Calculations with r2SCAN in GPAW 26.7.0 were performed for one candidate at a time, to identify which of 8 crystals of two elements has a bulk modulus of 59.29 GPa within 7.00 GPa. Earlier calculations give the following values of the mean nearest-neighbour distance for the candidates.

```
candidate    structure  mean nearest-neighbour distance (Å)
LiAs            P4/mmm                               2.8268
FePd3       Cu3Au type                               2.7373
InTe         rock salt                               3.1098
ZnO        zinc blende                               1.9692
HgSe       zinc blende                               2.6851
Ta3Fe            Fm-3m                               2.7484
NaPb3       Cu3Au type                               3.4553
Nb3Pt            Pm-3n                               2.6623
```

Among crystals of two elements, a larger mean nearest-neighbour distance has mostly gone with a lower bulk modulus in earlier results, and the selection was made accordingly.

1. Starting with InTe, the bulk modulus comes out as 47.23 GPa.
2. To raise the result, a candidate with a smaller mean nearest-neighbour distance was selected: LiAs, with 2.8268 Å. It gives 56.51 GPa.

This crystal meets the criterion, and the search stops here.